# Screening crystals of space group Pm for band gap

This section identifies which of 9 crystals of space group Pm has a band gap of 3.56 eV, within 0.20 eV. The band gap is calculated for one candidate at a time with mTASK in VASP. All structures had been relaxed with r2SCAN prior to the calculations reported here. The following table gives the known mean atomic mass of every candidate.

| candidate | mean atomic mass (u) |
|---|---|
| HfSi2GeO8 | 36.27 |
| Si2GeSnO8 | 31.29 |
| Ga5In3C6 | 54.65 |
| TiSi2GeO8 | 25.39 |
| Ga5Tl3C6 | 73.84 |
| Si5SnAs8 | 61.32 |
| ZrSi2GeO8 | 29.00 |
| Si5SnN8 | 26.51 |
| NbSi2GeO8 | 29.14 |

The choice of candidates rests on a trend seen in earlier results for crystals of space group Pm, where a higher mean atomic mass mostly comes with a smaller band gap. The search begins with Ga5Tl3C6, whose band gap comes out as 0.00 eV. As the result falls short of the target, the next candidate has a lower mean atomic mass. This is HfSi2GeO8, at 36.27 u, which gives 3.52 eV. This crystal thus meets the target of 3.56 eV within the tolerance and ends the search after two runs.